### The work function across sheets that contain sulfur and the search for a match

Using LDA in CP2K 2026.2, we went through 9 sheets that contain sulfur one candidate at a time, looking for one with a work function of 4.74 eV, within 0.03 eV.

Earlier calculations give the mean nearest-neighbour distance for every candidate, as summarised in the following table.

```
candidate          form  mean nearest-neighbour distance (Å)
VSbS4      single layer                               2.3743
VMoS4          2 layers                               2.3310
NiSBr      single layer                               2.2652
TiMoS4     single layer                               2.3821
Ti3Se4S2   single layer                               2.4322
FeS        single layer                               2.1308
TiSnSe2S2      2 layers                               2.4775
ZrMoS4         2 layers                               2.4255
ZrSnSe2S2  single layer                               2.5863
```

In earlier results for sheets that contain sulfur, candidates with a larger mean nearest-neighbour distance mostly also had a larger work function, so we let the mean nearest-neighbour distance steer the search. The search starts with VSbS4, which gives 5.72 eV. The result exceeds the target, which points to a smaller mean nearest-neighbour distance. We therefore take FeS (2.1308 Å) and obtain 4.76 eV. This is close enough to 4.74 eV to satisfy the tolerance, and we take this crystal as the result.